We look for the pressure that brings the volume per atom of Cr2GeC (P6_3/mmc) to 10.91 Å³, with a tolerance of 0.02 Å³. The calculations use PBEsol as implemented in the unnamed plane-wave code. The calculations are limited to a fixed set of settings, namely -2, -1, 0, 0.3, 0.7, 1.5, 3, 5, 7.5 and 10 GPa.

A first calculation at 0 GPa yields 10.82 Å³.

So far the value is too low. Since pressure lowers the volume per atom, the next run moves to the side that this points to, with -2 GPa, and gives 10.92 Å³. This is close enough to the target of 10.91 Å³, within the tolerance, and the search ends after two runs.